BN (Fmm2): adjusting strain along [010] under uniaxial stress to reach a target volume per atom

At which strain along [010] under uniaxial stress does the volume per atom of BN (Fmm2) reach 8.68 Å³, within 0.01 Å³? We answer this with rev-vdW-DF2 calculations in VASP 6.6.1. We can only run the calculations at -3, -2, -1 and 0 %.

We start at 0 % and get 8.95 Å³.

Because stretching a crystal usually gives it more volume and the current value is too high, the next setting to try is -1 %. This yields 8.86 Å³.

From the last two runs, a linear estimate points to -3.0 %. Rounding to the nearest available setting, we run at -3 % and obtain 8.68 Å³.

The value lies within the tolerance of the target, so no further runs are needed.